At which strain along [1-100] under uniaxial stress does the volume per atom of CdS (wurtzite) reach 24.46 Å³, within 0.01 Å³? We answer this with PBEsol calculations in GPAW. Only -2.25, -1.5, -0.75 and 0 % can be chosen as settings for a run.

The first run, at 0 %, gives 24.61 Å³. So far the result is too high. We know that stretching a crystal usually gives it more volume, and this tells us which side to move to. The next setting is -1.5 %, and it gives 24.51 Å³. Drawing a straight line through the last two points, we expect the target at about -2.25 %. At -2.25 %, the nearest setting we can use, the result is 24.45 Å³. With this, we are within the tolerance of the target, and no further runs are needed.